This brief records a search for the biaxial strain in the (0001) plane that brings the strain normal to the plane of Ru4Mo (P-6m2) to 1.304 %, to within 0.100 %, using PET-OMat-S as implemented in UPET. Only the settings -2, -1, +1 and +2 % are accessible to the calculations.

At +1 %, the initial calculation yields −0.652 %.

At this stage the result is too low. It is known that a crystal that is stretched in a plane usually gets thinner across it. The search therefore moves to −2 %, where the value is 1.266 %. This meets the target within the tolerance. The search concludes after two runs.